### Screening crystals that contain antimony for a target minimum direct gap

Which of 13 crystals that contain antimony has a minimum direct gap of 2.7 eV, within 0.1 eV? The minimum direct gap is calculated for one candidate at a time with PBEsol in VASP 6.6.1.

For each candidate, the table gives the known mean atomic mass.

| candidate | structure | mean atomic mass (u) |
|---|---|---|
| Na2SrCdSb2 | Pmc2_1 | 81.6 |
| Cd2Sb2O7 | Fd-3m | 52.8 |
| Ca8Sb4H2O | I4/mmm | 55.0 |
| Al2GaSb2P | Imm2 | 66.4 |
| LiBeSb | P6_3mc | 45.9 |
| Ga3Sb2As5 | Imm2 | 82.7 |
| ScSbTe2Se | Cm | 100.2 |
| AlB2SbP2 | P3m1 | 38.7 |
| Sr2NbSbO6 | Pmm2 | 48.6 |
| B2SbP | R3m | 43.6 |
| Al3Ga2Sb4As | R3m | 78.2 |
| Sc3SbO6 | R3 | 35.3 |
| CuSbS2 | R3m | 62.4 |

Earlier results for crystals that contain antimony show that those with a higher mean atomic mass mostly have a smaller minimum direct gap. This guides the choice of candidates.

Starting with LiBeSb, the calculation gives 1.2 eV. The next candidate, AlB2SbP2, has a lower mean atomic mass (38.7 u), as the last result was too low. It gives 0.5 eV. With AlB2SbP2, the result moved away from the target, so factors other than the mean atomic mass play a part. The search goes on. For Sc3SbO6, chosen for its lower mean atomic mass of 35.3 u after a result that was too low, the calculation gives 2.7 eV. With this crystal found, the search is complete after three runs.